### The density of ZrSi2 (Fddd) as a function of the biaxial strain in the (001) plane

Using VASP with PBEsol, we search for the biaxial strain in the (001) plane at which the density of ZrSi2 (Fddd) comes to 5.22 g/cm³ within 0.03 g/cm³. The choice is restricted to the settings -3, -1.5, 0, +1.5 and +3 %, since runs are possible at these values only.

A first calculation at 0 % yields 5.03 g/cm³. So far the value is too low. Since stretching a crystal usually lowers its density, the next run moves to the side that this points to, with −3 %, and gives 5.31 g/cm³. From a linear estimate based on the last two runs, the target lies at about −2.0 %. Running at −1.5 %, the nearest available setting, yields 5.17 g/cm³. This search finds no suitable setting. The closest result is 5.17 g/cm³, from −1.5 %, and it belongs to the neighbouring pair −3 % and −1.5 %, whose results lie on either side of the target of 5.22 g/cm³ without either being within the tolerance. A straight line between them reaches the target at roughly −2.0 %.